Finding the biaxial strain in the (100) plane that gives Sb4TeSe4O (Cm) a chosen density

The task: find the biaxial strain in the (100) plane at which the density of Sb4TeSe4O (Cm) comes to 6.056 g/cm³, within 0.005 g/cm³. The runs use PBE+D3(BJ) in VASP 6.6.1. Each run must use one of the listed settings. These are -1.5, -1, -0.5 and 0 %.

We start at 0 %. The result is 5.957 g/cm³. We know that stretching a crystal usually lowers its density. The current value is too low. This points to -0.5 % as the next setting. The result is 5.991 g/cm³. Next comes a linear estimate. The last two runs point to about -1.46 %. At -1.5 %, the closest setting, the result is 6.057 g/cm³. That is close enough to 6.056 g/cm³. The search stops after three runs.